**A crystal with a target effective electron mass among crystals that contain germanium**

Among 14 crystals that contain germanium, the aim is one with an effective electron mass of 1.389 mₑ, within 0.070 mₑ. Candidates are calculated one after another with r2SCAN in VASP. Previous calculations provide the band gap for all candidates, as follows:

```
candidate   structure  band gap (eV)
Si4Ge5Sn        I-4m2          0.445
CdSiGeSnO7         P1          3.043
ZrTi2GeO8          Pm          3.400
KAgGeS3          P2_1          2.363
Si2Ge3Sn         Imm2          0.472
GeSn6C5          P31m          0.365
Ga2CdGeAs4      I-42m          0.419
Mg2Ge3O8         C2/m          4.093
ZrSi2GeO8        Imm2          3.427
CsRbGe2Cl6         Pm          4.149
SiGe3O8          C2/m          3.114
GeSnO4        P-42_1m          1.778
MgGe3O7            C2          3.557
Mg2GeSnO4          Cm          1.999
```

In earlier results for crystals that contain germanium, the effective electron mass was mostly larger where the band gap was larger. I took this as the guide for the search.

The first candidate is MgGe3O7, with an effective electron mass of 0.317 mₑ. Since the value is too low, the next choice is CsRbGe2Cl6, whose band gap is larger at 4.149 eV. The result is 1.381 mₑ. This is the crystal in question. The search is finished after two runs.